Which of the crystals that contain rubidium has the wanted band gap

The aim is to find, among 14 crystals that contain rubidium, one whose band gap is 1.49 eV within 0.20 eV. Candidates are done one at a time, with r2SCAN in the unnamed code. Known beforehand is the mean atomic mass of every candidate:

```
candidate	structure	mean atomic mass (u)
CsRbPb2IBr2Cl3	Pmm2	102.58
RbKSn2O3	R-3m	58.57
RbMgBi	P4/nmm	106.25
RbKBa6	P-6m2	118.57
RbAu5	P6/mmm	178.39
RbNaCuBr4	I-4m2	70.23
RbCOF3	P2_1/c	28.41
Rb2PbO3	Cmcm	71.02
RbIO3	R3m	52.07
RbMgCl3	P6_3/mmc	43.22
RbZn4As3	P4/mmm	71.47
RbLaSeO	Pmm2	79.84
Rb2Bi3	Fmmm	159.58
Rb4Ni3Pd3S8	C2	60.76
```

In crystals that contain rubidium, mean atomic mass and band gap mostly move in opposite directions, according to earlier results. So a higher mean atomic mass points to a smaller band gap. This guides the choice.

The search starts with RbZn4As3. The result is 0.29 eV. The value is too low. So the next pick is RbIO3, whose mean atomic mass is lower, at 52.07 u. It gives 3.23 eV. A linear estimate from the last two results gives a mean atomic mass of about 63.55 u. The nearest remaining candidate is Rb4Ni3Pd3S8, with 60.76 u. Its result is 1.14 eV. The result is below the target, so a crystal with a lower mean atomic mass comes next. This is RbKSn2O3, with 58.57 u. Its result is 1.41 eV. This is the crystal that was sought. The search ends.